The aim here is a mean nearest-neighbour distance of 2.423 Å for Zn2Cd2SeS3 (R3m), to within 0.001 Å, by adjusting the strain along [0001] under uniaxial stress. Each trial is a calculation with PBEsol in VASP. It helps to keep in mind that the calculations cover just -1.5, 0, +1.5 and +3 %, and nothing beyond these settings.

A first calculation at +3 % yields 2.433 Å.

The value so far is too high. Since stretching a crystal usually moves its atoms apart, the next setting to try is +1.5 %, on the side this points to. It gives 2.423 Å.

The target of 2.423 Å has now been reached closely enough, and the search finishes after two runs.